Search over pressure for ZrTiO4 (P-4m2), target lattice parameter a 3.4969 Å within 0.0020 Å, using PBE in VASP 6.6.1. Only 0, 2, 4 and 8 GPa are available as settings.

Beginning at 0 GPa: 3.5161 Å.

The result so far is too high, and pressure usually shortens the lattice parameters. 4 GPa is therefore next and gives 3.4974 Å.

This lies within tolerance. No further runs are needed.